### The Debye temperature of ZnSe (zinc blende) as a function of share of Se replaced by S

For ZnSe (zinc blende), which share of Se replaced by S brings the Debye temperature to 289 K, give or take 4 K? We find out by running PBEsol in VASP 6.6.1. In this set of calculations, runs are possible at 0, 25, 50, 75 and 100 % and nowhere in between.

Our first calculation is at 75 %, and it gives 332 K. This lies above the target. To see which way the value moves, we run at 50 % as well and get 309 K. The last two runs, joined by a straight line, point to roughly 28 %. We take 25 %, the nearest option, which gives 288 K. That is within the tolerance, so the search ends here after three runs.